Among 10 crystals of space group P4mm that contain ruthenium, I searched for one with an elastic constant C13 within 2.0 GPa of 168.1 GPa, calculating the candidates one at a time with MACE-MPA-0 in MACE.

For each candidate, the formation energy is already known from earlier calculations. I collect these values in the following table.

```
candidate,formation energy (eV/atom)
AlNiCuRu,-0.0866
CoPdRu2Si8,-0.3295
TiTaNbRu3,-0.4432
HfTaNbRu3,-0.4320
SrTaRu2Si2,-0.2916
Al7NiPt2Ru4,-0.7910
TiNi3Ru3Mo,-0.1755
Al3NiRhRu,-0.8237
ZrTaNbRu3,-0.3789
TaAl3Ru2,-0.5737
```

Among crystals of space group P4mm that contain ruthenium, earlier results show that those with a higher formation energy mostly have a higher elastic constant C13. I used this to guide the choice. The first candidate is Al7NiPt2Ru4, and its elastic constant C13 comes out as 141.2 GPa. The result lies below the target, so the next candidate was TaAl3Ru2, with a higher formation energy of -0.5737 eV/atom. Its result is 134.0 GPa. The result for TaAl3Ru2 moved away from the target, against the rule of thumb, so the formation energy is not all that counts. I continue the search. Since the result is too low, the next candidate has a higher formation energy. I chose CoPdRu2Si8 (-0.3295 eV/atom), which gives 159.3 GPa. The linear estimate from the last two results is a formation energy of about -0.2446 eV/atom. Among the remaining crystals, SrTaRu2Si2 with -0.2916 eV/atom is nearest, and its result is 58.9 GPa. The rule of thumb failed for SrTaRu2Si2, whose result moved away from the target. The formation energy is not the only factor, so I went on with the search. Since the result is too low, the next candidate has a higher formation energy. I chose AlNiCuRu (-0.0866 eV/atom), which gives 169.3 GPa. So this is the crystal that the search was meant to find, reached after five runs.